The question is at which biaxial strain in the (001) plane the strain normal to the plane of PdSi (Pnma) reaches 1.564 %, within 0.200 %. I answered it with PBE calculations in SIESTA. The available settings for runs are -1.5, -0.75, +0.75 and +1.5 %, and no others.

At -0.75 %, the first run gives 0.799 %. The value so far is too low. Since a crystal that is stretched in a plane usually gets thinner across it, the next run was -1.5 %, which gave 1.612 %.

This meets the target of 1.564 % within the tolerance, and the search stops after two runs. Interpolated between the runs, the value 1.564 % falls at about -1.456 %.